### Identifying a crystal with a given change in volume per atom among nitrogen-doped crystals

Using GFN1-xTB in tblite, we calculate the change in volume per atom of 10 nitrogen-doped crystals one by one until a value of -0.5 %, within 0.1 %, is found. The table below lists the distance to the site's neighbours of the candidates, as obtained in earlier calculations.

<table>
<tr><th>candidate</th><th>crystal structure</th><th>defect</th><th>mean distance to neighbours (Å)</th></tr>
<tr><td>SiC5</td><td>P3m1</td><td>N-doped, +0.75% biaxial strain in the (0001) plane, cell of 54 atoms</td><td>1.824</td></tr>
<tr><td>WSeS</td><td>P-3m1</td><td>N-doped, +1.5% biaxial strain in the (0001) plane, cell of 24 atoms</td><td>2.014</td></tr>
<tr><td>Ti2C</td><td>R-3m</td><td>N-doped, cell of 36 atoms</td><td>2.114</td></tr>
<tr><td>W3MoS8</td><td>Pmm2</td><td>N-doped, cell of 24 atoms</td><td>2.004</td></tr>
<tr><td>SiC</td><td>wurtzite</td><td>N-doped, +1.5% biaxial strain in the (0001) plane, cell of 36 atoms</td><td>1.938</td></tr>
<tr><td>Ga3InAs2P2</td><td>R3m</td><td>N-doped, cell of 32 atoms</td><td>2.249</td></tr>
<tr><td>AlGa7As8</td><td>Pm</td><td>N-doped, cell of 32 atoms</td><td>2.172</td></tr>
<tr><td>Ti2O</td><td>CdI2 type</td><td>N-doped, cell of 27 atoms</td><td>2.127</td></tr>
<tr><td>Ti8C5</td><td>R-3m</td><td>N-doped, cell of 52 atoms</td><td>2.119</td></tr>
<tr><td>HfSi5C6</td><td>Pm</td><td>N-doped, cell of 24 atoms</td><td>1.986</td></tr>
</table>

Among nitrogen-doped crystals, a larger distance to the site's neighbours has mostly gone together with a smaller change in volume per atom in earlier results, and the choice of candidates is guided by this.

We start with N-doped W3MoS8, which gives -1.0 %. This is too low, so a crystal with a smaller distance to the site's neighbours comes next: N-doped SiC, whose distance to the site's neighbours is 1.938 Å. It gives 0.2 %. A straight line through the last two results puts the target at a distance to the site's neighbours of about 1.976 Å. Of the crystals left, N-doped HfSi5C6 comes nearest, with 1.986 Å, and gives -0.5 %. This value agrees with the target of -0.5 % within the tolerance, so this crystal is the one looked for.